The minimum direct gap is to be calculated, candidate by candidate, for 13 crystals of two elements until one matches 3.635 eV within 0.100 eV. All runs use LAK in VASP 6.6.1. These calculations start from structures relaxed with PBEsol. The table lists each candidate with its known mean atomic mass.

| candidate | structure | mean atomic mass (u) |
|---|---|---|
| Al2O3 | R-3 | 20.4 |
| Ga2O3 | Pbcn | 37.5 |
| SiC | P6_3mc | 20.0 |
| ZnS | R3m | 48.7 |
| Si2Sn | P-3m1 | 58.3 |
| Si9Ge | Cm | 32.5 |
| Mg3P2 | P-3m1 | 27.0 |
| WS3 | P4/ncc | 70.0 |
| Si5Sn3 | R3m | 62.1 |
| GaN | wurtzite | 41.9 |
| Ta2O5 | Cmmm | 63.1 |
| SiGe3 | P-4m2 | 61.5 |
| TiO2 | C222_1 | 26.6 |

The choice of the next candidate follows a trend seen in earlier results for crystals of two elements: a higher mean atomic mass mostly accompanies a smaller minimum direct gap.

We start with SiGe3, which gives 1.227 eV. Since the value lies below the target, we choose Ga2O3, a crystal with a lower mean atomic mass (37.5 u). It returns 3.625 eV. No further candidates need to be examined, since this crystal meets the tolerance.